# Sifting through crystals of two elements for a given minimum direct gap

Among 11 crystals of two elements, the aim is one with a minimum direct gap of 1.22 eV, give or take 0.20 eV. The minimum direct gap is calculated with PW91 in Elk for one candidate after another. The atoms sit where a prior relaxation with PBE placed them. Each candidate comes with a known mean atomic mass, shown in the following table.

```
candidate,mean atomic mass (u)
ZnS (wurtzite),48.72
BN (wurtzite),12.41
GeSe (R3m),75.80
WO3 (ReO3 type),57.96
ZnSe (zinc blende),72.18
GeTe (R3m),100.11
TiO2 (rutile),26.62
ScN (P6_3/mmc),29.48
AlN (rock salt),20.49
AlN (wurtzite),20.49
GaN (rock salt),41.87
```

A useful pattern holds for crystals of two elements in earlier results: a higher mean atomic mass mostly comes with a smaller minimum direct gap. A calculation for GaN opens the search and yields 2.39 eV. Above the target, then. Next in line is WO3, chosen for its higher mean atomic mass of 57.96 u, and it gives 1.66 eV. By a linear estimate from the last two results, the target lies near a mean atomic mass of 67.66 u. The closest remaining candidate is ZnSe, at 72.18 u, which yields 1.10 eV. This crystal fits, and the search ends here.